The task is to pick from 14 crystals of space group C222_1 one whose effective electron mass is 0.58 mₑ, to within 0.02 mₑ. I run PBEsol calculations in VASP 6.6.1 for one candidate after another. For each candidate I already know the band gap from earlier calculations:

| candidate | band gap (eV) |
|---|---|
| NaLiAl2Se4 | 2.52 |
| Ga2CuPSeS | 0.34 |
| MgZnCdS3 | 2.01 |
| NaLiAl2O4 | 4.06 |
| AlGaInAs3 | 0.53 |
| NaLiAl2S4 | 3.44 |
| NaLiGa2Se4 | 1.89 |
| GaPO4 | 4.55 |
| Na2ZnSnO4 | 1.70 |
| MgZnHgTe3 | 0.83 |
| Na2HgSiO4 | 1.63 |
| SiSe2 | 1.80 |
| SiCO4 | 6.44 |
| NaLiIn2Se4 | 1.46 |

Among crystals of space group C222_1, a larger band gap has mostly gone with a larger effective electron mass in earlier results, and this guides my choice. For NaLiGa2Se4, my first candidate, I obtain 0.24 mₑ. Since that falls short, I pick NaLiAl2O4, with the larger band gap of 4.06 eV. Its result is 0.45 mₑ. The result is below the target. Next I try GaPO4, whose band gap is larger (4.55 eV), and obtain 0.54 mₑ. To bring the value up I need a larger band gap, so I calculate SiCO4 (6.44 eV) and find 0.57 mₑ. With this I have found the crystal for the target of 0.58 mₑ after four runs.